The question was which of 12 crystals that contain oxygen would reach a band gap of 5.6 eV, to within 0.3 eV. To answer it, the band gap was calculated for one candidate after another with HSE06, using VASP. The following table lists the candidates with their mean atomic mass, which did not need to be calculated.

| candidate | mean atomic mass (u) |
|---|---|
| Sr2SO (P4/mmm) | 56 |
| SrO (NiAs type) | 52 |
| CaO (rock salt) | 28 |
| Mg2ZnO3 (P-3m1) | 27 |
| PbO (P4/nmm) | 112 |
| BaO (rock salt) | 77 |
| SiO2 (P4_32_12) | 20 |
| SiO2 (I-42d) | 20 |
| GdO (WC type) | 87 |
| TaO2 (P4_2/mnm) | 71 |
| HfO2 (rutile) | 70 |
| SiO2 (P6_322) | 20 |

Since earlier results for crystals that contain oxygen mostly paired a higher mean atomic mass with a smaller band gap, this was used to decide which candidate to try.

For the first candidate, GdO, the band gap was 0.0 eV.

To bring the value up, a candidate with a lower mean atomic mass was needed. The choice was SiO2 (P4_32_12), at 20 u, and its result was 7.5 eV.

The last two results, joined by a straight line, pointed to a mean atomic mass of about 37 u. The next candidate was therefore CaO, with 28 u, and it gave 5.3 eV.

This matched the target of 5.6 eV, and the search was stopped.